Search over pressure for TaCr5N6 (P-6m2), target lattice parameter c 15.817 Å within 0.006 Å, using PBE in VASP. Choice of setting is restricted to 0, 3, 6 and 12 GPa.

Run 1, at 6 GPa, gives 15.783 Å.

The value is too low. Since pressure usually shortens the lattice parameters, the next setting is 3 GPa, which gives 15.816 Å.

That meets the target of 15.817 Å within tolerance after two runs. Search complete.